Goal: a minimum direct gap of 1.728 eV, within 0.100 eV, among 10 crystals that contain gallium. Candidates are calculated singly with r2SCAN+rVV10 in VASP 6.6.1. The geometries are those obtained by relaxing each crystal with r2SCAN.

The table below lists the mean atomic mass of every candidate, known beforehand.

| candidate | mean atomic mass (u) |
|---|---|
| AlGa3Sb2As2 (Pmm2) | 79 |
| GaInAg2O4 (P-3m1) | 58 |
| AlGa4N5 (I-4m2) | 38 |
| AlGa2Ag3S6 (P31c) | 57 |
| GaHO2 (Pmn2_1) | 26 |
| AlGa2InSb4 (R3m) | 96 |
| GaSb3N4 (P3m1) | 61 |
| Sc2Ga2InN5 (Immm) | 41 |
| Sc5GaN6 (C2/m) | 32 |
| GaB4N5 (R3m) | 18 |

Earlier results hold a useful trend for crystals that contain gallium. Their minimum direct gaps mostly fall as their mean atomic masses rise, so a higher mean atomic mass points to a smaller minimum direct gap, and this guides the choice.

For the first candidate, GaHO2, the result is 4.027 eV. Too high, so we move to a higher mean atomic mass. For AlGa3Sb2As2, with 79 u, the result is 0.557 eV. A straight line through the last two results puts the target at a mean atomic mass of about 61 u. Of the remaining candidates, GaSb3N4 comes nearest, at 61 u, and gives 0.922 eV. Below the target: the next choice is Sc2Ga2InN5, with a lower mean atomic mass of 41 u, giving 2.012 eV. This is too high, so the next candidate has a higher mean atomic mass: AlGa2Ag3S6, at 57 u. It gives 1.661 eV. This is the crystal sought. It was found after five runs.